**CdSbS2Cl (Pnma): share of Cd replaced by Hg for a specified density**

Goal: a density of 5.259 g/cm³ for CdSbS2Cl (Pnma), within 0.050 g/cm³, set by share of Cd replaced by Hg. All runs are PBE calculations in VASP 6.6.1. Permitted settings for the runs are 0, 25, 50, 75 and 100 %. Intermediate values are not available.

At 0 %, the result is 4.513 g/cm³. The opening run at the end of the available range fell short of the target. With one side excluded, 50 % is tried next. It gives 5.042 g/cm³.

A straight-line estimate gives about 71 %. The nearest setting, 75 %, yields 5.282 g/cm³. The target is met within the tolerance, which ends the search.